The target is a density of 5.78 g/cm³ for CdSe (wurtzite), with a tolerance of 0.01 g/cm³. The biaxial strain in the (0001) plane is varied, and each setting is calculated with Stillinger-Weber in LAMMPS. Only the values -1.5, -1, -0.5 and 0 % can be sampled in the calculations.

We start at 0 %. The result is 5.74 g/cm³. The value is too low at this point. We moved to -1 %, since stretching a crystal usually lowers its density. The new value is 5.82 g/cm³. A straight line through the last two runs reaches the target at about -0.50 %. The nearest available setting is -0.5 %, which gives 5.78 g/cm³. This result lies close enough to the target of 5.78 g/cm³. The search stops after three runs.